**Tuning the density of HgS (rock salt) through the pressure**

The task is to find the pressure at which HgS (rock salt) has a density of 9.17 g/cm³, within 0.04 g/cm³. Calculations with PBE, run in VASP 6.6.1, provide the answer. The available runs cover 0, 2, 4, 6 and 8 GPa and nothing in between.

At 4 GPa, the first calculation yields 9.39 g/cm³. So far the result is too high, and pressure raises the density. That points the search toward 0 GPa, where the value becomes 8.91 g/cm³.

A straight line through the last two runs reaches the target at about 2.2 GPa. The nearest available setting is 2 GPa, which gives 9.16 g/cm³. The value meets the target of 9.17 g/cm³ within the tolerance. The search is complete after three runs.